Finding the pressure that gives TiAlBi2O6 (P4/mmm) a chosen density

For TiAlBi2O6 (P4/mmm), the question is which pressure brings the density to 8.562 g/cm³ within 0.010 g/cm³. Calculations with r2SCAN in VASP were used to find out. In practice, runs were possible at the following settings and no others: 0, 1.5, 3 and 6 GPa.

I started at 3 GPa, which gives 8.622 g/cm³.

It is known that pressure raises the density. As the result up to this point was too high, this pointed towards 0 GPa, which gave 8.497 g/cm³.

A linear estimate from the last two runs puts the target at roughly 1.6 GPa, so the next run was at 1.5 GPa, the closest setting available. It gives 8.560 g/cm³.

This is within the tolerance, so the search ended here.

A summary of each run, in the sequence in which they were made, is given in the table below.

```
pressure (GPa)  density (g/cm³)
3                         8.622
0                         8.497
1.5                       8.560
```